**Setting the band gap of ZnO (wurtzite) by means of the strain along [0001] under uniaxial stress**

To find the strain along [0001] under uniaxial stress that gives ZnO (wurtzite) a band gap of 0.75 eV within 0.01 eV, I ran a series of PBEsol calculations with FLEUR. Only a fixed set of settings could be run, namely -2, -1, 0, +1 and +2 %.

The starting point was 0 %, where the value came out as 0.71 eV.

Too low a value and no indication of direction led to a second run, at +1 %, which yielded 0.69 eV.

The last two runs, joined by a straight line, point to about -2.0 %. I therefore calculated at -2 % and obtained 0.75 eV.

Since this value lies within the tolerance, no further runs were needed, and the search took three runs in total.